### Target minimum optical phonon frequency of V2Ni (antifluorite): scan over pressure

The aim was to find the pressure at which the minimum optical phonon frequency of V2Ni (antifluorite) reached 248.4 cm⁻¹, within 2.0 cm⁻¹. This was answered with PBE calculations in VASP 6.6.1. No runs were possible between or beyond the listed settings, which were 0, 3, 6 and 12 GPa.

The search began at 3 GPa, which gave 224.8 cm⁻¹. Too low so far. One run alone could not show the direction, and a second was made at 0 GPa, with 215.5 cm⁻¹. From the last two runs, a linear estimate pointed to about 10.6 GPa. At 12 GPa, the nearest setting available, the result was 249.5 cm⁻¹. The value lay within the tolerance, which ended the search.